## Minimum direct gap of Rb2K3Cl5 (C2/m) as a function of biaxial strain in the (001) plane

The workflow varies the biaxial strain in the (001) plane for Rb2K3Cl5 (C2/m). It stops when the calculated minimum direct gap is within 0.006 eV of 5.195 eV. All runs use PBEsol in CP2K. The available settings are limited to -2, -1, 0, +1 and +2 %.

At 0 %, the first run gives 5.150 eV. The value is too low. One run is not enough to know which way to go. A second run at -1 % provides this. It gives 5.180 eV.

The value approached the target but did not reach it. The setting is moved further, to -2 %. There the value is 5.196 eV. The target of 5.195 eV is reached within the tolerance. The search stops after three runs.